# Which share of Co replaced by Ir yields the wanted lattice parameter a in TiCoSb (half-Heusler)

At what share of Co replaced by Ir does the lattice parameter a of TiCoSb (half-Heusler) reach 6.084 Å, within 0.010 Å? Calculations with PET-OMat-S in UPET 0.3.1 answer this. Only 0, 25, 50, 75 and 100 % are open to calculation.

The first run, at 25 %, gives 5.973 Å.
That is too low. One run does not show which way to go, so we try 0 %. This gives 5.892 Å.
A straight line through the last two results points to 59 %. The nearest setting we can use is 50 %. It gives 6.045 Å.
The step helped but fell short. Continuing to 100 % gives 6.172 Å.
A linear estimate from the last two points gives about 65 %. We run the closest available setting, 75 %, and get 6.113 Å.
Result of the search: no setting fits. 6.084 Å sits between the values for the neighbours 50 % and 75 %, and both are too far off. The nearer is 75 %, at 6.113 Å. Joining the two results by a straight line gives about 64 %.